### Control of the effective hole mass of CsLi3S2 (P-3m1) through the share of Li replaced by Au

We sought the share of Li replaced by Au at which the effective hole mass of CsLi3S2 (P-3m1) reaches 0.666 mₑ, within 0.100 mₑ. The effective hole mass was calculated with PBE in GPAW. Only 0, 33.3, 66.7 and 100 % are available as settings for the runs.

A first calculation at 0 % yields 2.704 mₑ.

The first run, at one end of the range of settings, gave a value above the target. All remaining settings lay on one side of it. We therefore ran 66.7 % next, which gave 1.087 mₑ.

The target was not yet reached, so we went on to 100 %. It gives 0.688 mₑ.

The search stops here, since the result matches 0.666 mₑ within the tolerance.